Matching a target effective hole mass within crystals that contain copper

The question here is which of 8 crystals that contain copper has an effective hole mass of 1.290 mₑ, within 0.080 mₑ. We calculate the effective hole mass for one candidate at a time with PBE in SIESTA 5.4.2. Here is the band gap of each candidate, taken from earlier calculations.

```
candidate          band gap (eV)
AlCuSe2 (I-42d)             1.10
Al2CuAgSe4 (I-4)            1.08
NaCu3O2 (R-3m)              1.15
Cu4Br3Cl (Pm-3m)            0.30
CuI (zinc blende)           1.40
K2CuSb (Cmcm)               1.12
Li3Cu2Cl5 (C2/m)            1.83
K2CuBr2Cl (P3m1)            1.45
```

To choose among the candidates, we lean on earlier results for crystals that contain copper. In those, a larger band gap mostly came with a larger effective hole mass.

Starting with CuI, we get 0.501 mₑ. To bring the value up, we choose a crystal with a larger band gap, namely Li3Cu2Cl5 (1.83 eV). The result is 3.490 mₑ. A linear estimate from the last two results points to a band gap of roughly 1.51 eV. The closest remaining candidate is K2CuBr2Cl, at 1.45 eV, which gives 2.365 mₑ. After three runs, the search ends without a hit. The results and the search rule point to a band gap between 1.40 eV and 1.45 eV for the crystal we are after, and no candidate left on the list sits there. Closest result: CuI, with 0.501 mₑ.